Search over biaxial strain in the (0001) plane for a target density of GaFeSb2O6 (R3)

Calculations with PBE in VASP 6.6.1 were used to find at which biaxial strain in the (0001) plane the density of GaFeSb2O6 (R3) came to 5.93 g/cm³, within 0.02 g/cm³. Runs were possible only at -4.5, -3, -1.5 and 0 %.

The first run, at 0 %, gave 5.77 g/cm³. At this point the result was too low. It is known that stretching a crystal usually lowers its density, so the search moved to -1.5 %. This gave 5.94 g/cm³. That value was close enough to 5.93 g/cm³, and the search stopped there, having taken two runs.